Finding the biaxial strain in the (001) plane that gives Sr2HfTiO6 (I4/m) a wanted minimum direct gap

We want to find the biaxial strain in the (001) plane at which the minimum direct gap of Sr2HfTiO6 (I4/m) reaches 2.787 eV, within 0.006 eV. To answer this, we run calculations with PBEsol in VASP 6.6.1. Only the settings -1.5, -1, -0.5 and 0 % are open to us for calculations.

We start at 0 % and obtain 2.755 eV. I start at one end of the range, and the result falls short. This leaves settings on one side only. With −0.5 %, the value becomes 2.791 eV. This meets the target of 2.787 eV within the tolerance, and the search finishes after two runs.